The Fermi velocity of CdCoB2 (Amm2) is to be brought to 3.051 ×10⁵ m/s, within 0.005 ×10⁵ m/s, by choosing the pressure. Calculations use LDA in CP2K. Only the settings 0, 2.5, 5 and 7.5 GPa are available for calculation.

The search starts at 0 GPa, which gives 2.987 ×10⁵ m/s.

At the starting setting, which lies at one end of the range, the value came out too low. All remaining candidates lie on one side of this setting. Of these, 5 GPa was run next. Its result is 3.052 ×10⁵ m/s.

This result matches the target of 3.051 ×10⁵ m/s within the tolerance. The search ends here, after two runs.

Interpolating between the runs, the exact target of 3.051 ×10⁵ m/s lies at about 4.92 GPa.